We look for the share of Pd replaced by Cu that brings the Debye temperature of Pd (fcc) to 344 K, with a tolerance of 5 K, using PBEsol calculations in VASP. Calculations can only be run at the following settings: 0, 25, 75 and 100 %.

The first run, at 25 %, gives 322 K. This is too low. With only one run it is not clear which way to go, so a second run is made at 0 %. It gives 283 K.

The value moved away from the target. Trying 75 %, on the other side, gives 347 K. This result is close enough to the target, so no further runs are needed. If we interpolate between the runs, exactly 344 K corresponds to about 69.0 %.